Target change in volume per atom of Si11Sn (Cm) and the corresponding pressure

Calculations with MACE-MPA-0 in MACE were used to find the pressure at which Si11Sn (Cm) attains a change in volume per atom of −5.41 %, within 0.30 %. Only the values 2, 4, 6 and 8 GPa can be sampled in the calculations.

At 6 GPa, the first calculation yielded −7.29 %.

As the value was too low and the direction of change was not yet known, a second run was made at 4 GPa. It gave −5.22 %.

As this falls within the tolerance, no further settings were examined.

Exactly −5.41 % would be obtained at about 4.18 GPa, according to interpolation between the runs.